**Net spin moment per atom of Fe2CoNi (Cm) as a function of thickness of a film with (010) faces**

The aim is to set the thickness of a film with (010) faces so that Fe2CoNi (Cm) reaches a net spin moment per atom of 2.18 μB, to within 0.01 μB. Calculations with r2SCAN+rVV10 in the unnamed code are used for this. The structures were relaxed beforehand with PBE. We can only run the calculations at 3.8, 5, 6.3 and 7.5 Å.

To begin, we take 6.3 Å. This yields 2.13 μB. That is too low. One run cannot show which way to go, so we try a second setting, at 3.8 Å. It gives 2.20 μB. The results at 3.8 Å and 6.3 Å bracket the target. We try 5 Å, which lies between them, and get 2.18 μB. That lies within the tolerance. The search is complete after three runs.